Question: at which pressure does Y2Hf2O7 (Fd-3m) reach a mean nearest-neighbour distance of 2.09 Å, to within 0.01 Å? The answer comes from SevenNet-0 calculations run in SevenNet 0.13.0. Runs exist for 0, 4, 8 and 16 GPa and for no other settings.

At 8 GPa, the first result is 2.11 Å.

So far the result is too high. We know that pressure usually brings the atoms closer together, so the search moves to 16 GPa. That run gives 2.09 Å. This lands within the tolerance around the target of 2.09 Å, so no further runs are needed.